One at a time, 10 crystals that contain niobium are calculated with PET-MAD-S 1.6 in UPET until one shows a mean nearest-neighbour distance of 2.54 Å, within 0.02 Å. Each candidate's mean atomic mass is known beforehand and appears in the table below.

| candidate | structure | mean atomic mass (u) |
|---|---|---|
| TaNb5P6 | Cm | 69.28 |
| Zr4HfNbN6 | Cm | 60.03 |
| Sc2Nb2CN3 | R-3m | 41.22 |
| NbP | WC type | 61.94 |
| Hf5NbC6 | C2/m | 88.12 |
| NbCu3Se3S | R3m | 69.06 |
| Nb2CuAg | P4mm | 89.31 |
| LaNbSe4 | P-4m2 | 91.28 |
| Sr3Nb2O8 | R-3m | 44.36 |
| NbV3Rh12 | Im-3m | 92.54 |

Among crystals that contain niobium, a higher mean atomic mass has mostly gone with a larger mean nearest-neighbour distance in earlier results, and this guides the search. First comes Nb2CuAg, with a mean nearest-neighbour distance of 2.74 Å. With the result above the target, TaNb5P6 is chosen for its lower mean atomic mass of 69.28 u. It gives 2.54 Å. Since this is within the tolerance of the target value, this crystal is the one that was looked for, found after two runs.